Goal: an effective electron mass of 0.11 mₑ, within 0.02 mₑ, among 10 crystals of space group P-62m. The effective electron mass comes from PBE calculations in GPAW, one candidate at a time.

Below, the candidates are listed with their band gap, taken from earlier calculations.

| candidate | band gap (eV) |
|---|---|
| K5AgS3 | 1.14 |
| CaLiAs | 1.27 |
| Ba2NaLiBi2 | 0.43 |
| SrBPF10 | 7.30 |
| CaBPF10 | 7.25 |
| BaLiBi | 0.52 |
| NaO | 1.84 |
| Rb5AuSe3 | 0.63 |
| K5NaSe3 | 1.18 |
| BaBPF10 | 7.23 |

Earlier results for crystals of space group P-62m show that those with a larger band gap mostly have a larger effective electron mass. This guides the choice of the next candidate.

First candidate: CaBPF10, with an effective electron mass of 0.78 mₑ. The result is above the target. I turn to a crystal with a smaller band gap, Ba2NaLiBi2 (0.43 eV), which gives 0.08 mₑ. A straight line through the last two results puts the target at a band gap of about 0.72 eV. Of those left, Rb5AuSe3 comes nearest (0.63 eV). It gives 0.25 mₑ. Above target. The next choice is BaLiBi, with a smaller band gap of 0.52 eV, giving 0.12 mₑ. That matches the target of 0.11 mₑ, and the search stops after four runs.